Suppose we need a crystal with a formation energy of -2.370 eV/atom, within 0.100 eV/atom, from a set of 12 crystals that contain hafnium. Calculations with LDA in SIESTA are done for one candidate after another. We begin from the volume per atom of each candidate, known from earlier calculations and shown in the table below.

```
candidate     structure  volume per atom (Å³)
HfTi2Mo3N6         P3m1                 9.848
Zr3HfCN3          Pm-3m                11.761
HfWO5              I4mm                18.839
HfN           NiAs type                11.142
HfIr2       cubic Laves                15.999
HfTi3Si3Ge           Pm                15.069
HfSnSe4            Cmmm                25.774
HfO2               C2/m                13.944
Zr3Hf             P-6m2                21.534
HfTiCuAs3          Pmm2                16.305
ZrHfTiTe6            R3                27.117
HfO2           fluorite                10.354
```

Earlier results help here. Among crystals that contain hafnium, those whose volume per atom is larger mostly have a formation energy that is higher, and this guides the choice.

The first candidate is Zr3Hf, and its formation energy comes out as 0.004 eV/atom. Since the result is too high, we move to HfN, whose volume per atom of 11.142 Å³ is smaller. Its result is -2.388 eV/atom. This crystal is the one we were looking for, found after two runs.